For CaAgP (P-62m), we look for the share of P replaced by As at which the lattice parameter c equals 4.28 Å within a tolerance of 0.01 Å. The answer is found by running r2SCAN calculations in the unnamed code at several settings. Runs can be carried out at 0, 33.3, 66.7 and 100 % and at no other settings.

At 66.7 %, the starting point, the calculation yields 4.25 Å. This is too low, and a single run does not show which way to move, so a second run is made at 33.3 %, which gives 4.22 Å. The last change went the wrong way. A run on the other side, at 100 %, returns 4.28 Å. The result falls within the tolerance around the target 4.28 Å, which ended the search after three runs.